Finding the pressure that gives Os (hcp) the wanted Fermi velocity

The question is at which pressure the Fermi velocity of Os (hcp) reaches 8.028 ×10⁵ m/s, within 0.007 ×10⁵ m/s. I answered it with PBEsol calculations in Quantum ESPRESSO. We can only run at 0, 1.5, 3 and 6 GPa, which means the closest match among those is the best we can report.

Starting at 1.5 GPa, the result is 8.042 ×10⁵ m/s. Too high. With only one point it isn't clear which way to move, so I tried 6 GPa next and got 8.143 ×10⁵ m/s. That moved the wrong way, so the next run is on the other side, at 0 GPa. It gives 8.007 ×10⁵ m/s. No setting hits the target here. 0 GPa and 1.5 GPa are neighbours, and 8.028 ×10⁵ m/s lies between their results, but neither lands within the tolerance. The closest is 1.5 GPa, with 8.042 ×10⁵ m/s. A straight line between the two results reaches 8.028 ×10⁵ m/s at about 0.9 GPa.